The question addressed here is which of 10 crystals of space group P-43m has a band gap of 0.570 eV, within 0.080 eV. The band gap is calculated with PBE in Quantum ESPRESSO for one candidate at a time. As a starting point, the table below collects the volume per atom of each candidate, as obtained in earlier calculations.

```
candidate	volume per atom (Å³)
Cd4Se3S	28.9
Si7Ge	20.8
Si5Ge3	21.6
Zn4Se3O	20.2
InB3N4	8.1
Zn4S3O	17.9
Zn4Se3S	22.7
Al3InN4	11.8
Hg4Se3S	29.8
Ga3AlN4	11.5
```

The choice of candidates is guided by earlier results for crystals of space group P-43m, in which the band gap is mostly smaller where the volume per atom is larger.

Starting with InB3N4, the calculation gives a band gap of 3.421 eV. Because the value exceeds the target, Cd4Se3S is tried next, since its volume per atom of 28.9 Å³ is larger. It returns 0.568 eV. This crystal is therefore the one that was sought, and the search ends here.